We're looking through 13 crystals that contain ruthenium for a density of 6.359 g/cm³, with a tolerance of 0.300 g/cm³. The density of each candidate is calculated with r2SCAN+D3(BJ) in the unnamed code as we go. What we have to start with is the mean atomic mass of each one:

```
candidate     structure  mean atomic mass (u)
Ta2CuRu            Cmmm                131.63
IrRuO4             Cmmm                 59.55
BaCaAlRuO6        F-43m                 40.15
NbGaRhRu           P4mm                 91.65
CaRu2O6           P-31m                 37.58
RuP3                P-1                 48.50
RhRu11             Amm2                101.22
Ca2AlRuO6         Fm-3m                 30.42
Nb2CuRu            Cmmm                 87.61
TiAlRu2          P4/mmm                 69.25
Sr3ZrRuO7          I4mm                 47.26
RuS2               Pnnm                 55.06
Pd2Ru3Si3Ge2       Cmmm                 74.56
```

So for crystals that contain ruthenium, earlier results say the mean atomic mass and the density mostly rise together. A higher mean atomic mass tends to mean a higher density, and we pick on that basis. Starting with Ta2CuRu, we get a density of 14.482 g/cm³. That is too high, so a crystal with a lower mean atomic mass comes next: RuS2 (Pnnm), with a mean atomic mass of 55.06 u. It gives 6.024 g/cm³. A straight line through the last two results puts the target at a mean atomic mass of about 58.09 u. Of the candidates left, IrRuO4 is nearest, at 59.55 u, and gives 9.473 g/cm³. So this is where the search ends up after three runs. From the results so far and the rule we used to steer it, the crystal we want should have a mean atomic mass between 55.06 u and 59.55 u, with 6.359 g/cm³ as the goal. None of the candidates we haven't tried yet falls inside that range. The closest result was for RuS2 (Pnnm), at 6.024 g/cm³.